Using VASP at the r2SCAN+D3(BJ) level, we searched for the biaxial strain in the (010) plane giving W3MoS8 (Imm2) a band gap of 1.038 eV, within 0.007 eV. Only -3, -2, -1 and 0 % can be used as settings for the runs.

The first run, at -3 %, gives 1.191 eV. Starting from an extreme setting gave a value above the target. That leaves only the settings on one side, and -2 % comes next, at 1.144 eV.

The last two points, joined by a straight line, meet the target at about +0.3 %. We used 0 %, the nearest setting, which gives 1.043 eV. This is close enough to 1.038 eV, and the search ends after three runs.